### Selecting from crystals of space group P6/mmm by volume per atom

This section looks for a crystal among 9 crystals of space group P6/mmm whose volume per atom is 12.588 Å³, within 0.400 Å³. Candidates are calculated one after another with PET-OMAD-S in UPET.

Below, each candidate is shown with its mean atomic mass, which is available in advance.

| candidate | mean atomic mass (u) |
|---|---|
| CaPt5 | 169.2 |
| InAu | 155.9 |
| ZrNbB4 | 37.9 |
| YCu5 | 67.8 |
| TiCo6Ge6 | 64.4 |
| TiNbB4 | 30.7 |
| LaPd5 | 111.8 |
| ZrB2 | 37.6 |
| HfNbB4 | 52.4 |

For crystals of space group P6/mmm, earlier results suggest that the volume per atom is mostly larger where the mean atomic mass is higher. Candidates are chosen with this in mind.

The search begins with ZrB2, which gives 10.077 Å³. That is too low, so a crystal with a higher mean atomic mass comes next: TiCo6Ge6, with 64.4 u. It gives 12.444 Å³. This is the crystal that was looked for, so the search ends here.